# A target transverse speed of sound among crystals of space group P3m1 that contain phosphorus

We calculate the transverse speed of sound of 9 crystals of space group P3m1 that contain phosphorus one by one with SevenNet-l3i5 in SevenNet 0.13.0 until one reaches 3.4 km/s within 0.1 km/s.

The table below collects the mean nearest-neighbour distance of every candidate from earlier calculations.

```
candidate    mean nearest-neighbour distance (Å)
In2SbP                                     2.668
Ga3AsPN                                    2.201
Ga3AsP2                                    2.396
Al8As7P                                    2.447
Al2In4As3P3                                2.532
GaB2SbP2                                   2.109
In3AsPN                                    2.407
AlB2SbP2                                   2.116
Al3AsPN                                    2.161
```

Among crystals of space group P3m1 that contain phosphorus, a larger mean nearest-neighbour distance mostly goes with a lower transverse speed of sound, according to earlier results. The search uses this to pick the next candidate. We calculate In2SbP first and obtain 1.9 km/s. We continue with Al3AsPN, whose mean nearest-neighbour distance is smaller at 2.161 Å, because the last result is too low. This yields 3.0 km/s. Since the result is too low, the next candidate has a smaller mean nearest-neighbour distance. We choose GaB2SbP2 (2.109 Å) and obtain 3.4 km/s. The value lies within the tolerance, so this is the crystal in question and no further candidates need checking.